Which biaxial strain in the (010) plane gives AlGa3P4 (Cm) a mean nearest-neighbour distance of 2.391 Å, within 0.002 Å? Calculations with SevenNet-0 in SevenNet settle this. Only -2, -1, 0, +1 and +2 % are available as settings for the runs.

The first run, at 0 %, gives 2.380 Å. The current value is too low. Physics tells us that stretching a crystal usually moves its atoms apart. On that basis we pick +1 % next and get 2.387 Å. The linear estimate from the last two runs points to about +1.6 %, so we run the nearest setting, +2 %, and get 2.391 Å. The result falls within the tolerance, and we stop after three runs.